Adjusting the biaxial strain in the (001) plane to reach a set density in Nb3Ir (Pm-3n)

At which biaxial strain in the (001) plane does the density of Nb3Ir (Pm-3n) come to 11.10 g/cm³, within 0.04 g/cm³? This was determined from r2SCAN calculations performed in VASP. Runs are available at -2.4, -1.2, 0, +1.2 and +2.4 % and at no other settings.

The first calculation, at 0 %, gave 11.47 g/cm³. It is known that stretching a crystal usually lowers its density. With the current value too high, the search moved to +1.2 %, where the result was 11.28 g/cm³. A linear estimate based on the last two runs places the target near +2.3 %. We therefore calculated at +2.4 %, the closest available setting, and obtained 11.08 g/cm³. With this value inside the tolerance, the search was concluded.

The runs set out above are listed again below, in the order in which they were completed.

| strain (%) | density (g/cm³) |
|---|---|
| 0 | 11.47 |
| 1.2 | 11.28 |
| 2.4 | 11.08 |